Band gap of Li5BrCl4 (I4/mmm) as a function of pressure

Calculations with the unnamed plane-wave code at the r2SCAN+rVV10 level are used to find the pressure at which Li5BrCl4 (I4/mmm) has a band gap of 6.967 eV ± 0.007 eV. The permitted settings are 0, 4, 8, 12 and 16 GPa. No other values can be requested.

The search starts at 0 GPa, which gives 6.646 eV. The search started at an end of the setting range. That run gave a value below the target, so the remaining candidates all lie on one side of it. 8 GPa is next and gives 6.966 eV. This value meets the target within the tolerance, and the search is finished after two runs.